Reaching a target density in HgS (zinc blende) by adjusting the share of Hg replaced by Pb

This section asks what share of Hg replaced by Pb brings the density of HgS (zinc blende) to 5.59 g/cm³. A tolerance of 0.08 g/cm³ applies, and the calculations use MS-B86bl in VASP. Runs can be carried out at 0, 25, 50, 75 and 100 %, and at no other setting.

The first setting tried is 100 %. It gives 5.40 g/cm³. The first run used an extreme setting, and its value was too low. Only settings on one side therefore remain. The next run uses 50 %. It gives 6.25 g/cm³. The target lies between the results at 50 % and 100 %. The next run is therefore at 75 %, between the two. It gives 5.81 g/cm³. No available setting meets the target of 5.59 g/cm³. The results for 75 % and 100 % lie on either side of it. 100 % comes closest, at 5.40 g/cm³. Linear interpolation places the target near 88 %.